## Finding the biaxial strain in the (11-20) plane that gives Ta4CN (P312) the in-plane stress we want

We want the biaxial strain in the (11-20) plane at which the in-plane stress of Ta4CN (P312) reaches 6.659 GPa, within 0.700 GPa, and we find it with PET-MAD-S 1.6 calculations in UPET. We can only run calculations at -1.6, -0.8, +0.8 and +1.6 %, so those are the settings we have to work with.

We start at +0.8 % and get 3.238 GPa. Right now we are too low. Here the physics helps: more stretching needs more tensile stress. That points us to +1.6 %, which gives 6.398 GPa. We now hit 6.659 GPa within the tolerance, which finishes the search after two runs.